Tuning the minimum direct gap of Sc2TaNbO8 (P2) by strain along [001] under uniaxial stress

The target is a minimum direct gap of 3.783 eV for Sc2TaNbO8 (P2), with a tolerance of 0.006 eV. The strain along [001] under uniaxial stress is varied between runs, each calculated with PBE in GPAW. Structural relaxation preceded the calculations and was carried out with r2SCAN. At settings other than -2.25, -1.5, -0.75 and 0 %, no runs could be done.

The first run, at 0 %, gives 3.702 eV. The first run was made at one end of the available range of settings, and its value was too low. Only settings on one side therefore remain, and the next run, at −0.75 %, gives 3.735 eV. A straight line fitted through the two latest points meets the target near −1.84 %. The closest setting available, −1.5 %, yields 3.766 eV. A straight line through the last two runs reaches the target at about −1.91 %. The nearest available setting is −2.25 %, which gives 3.795 eV. The target of 3.783 eV falls between the results for −2.25 % and −1.5 %, two adjacent settings, and outside the tolerance of both. The result for −2.25 %, 3.795 eV, is the closer. Connecting the two results by a straight line gives about −1.94 % as the point where the target is reached.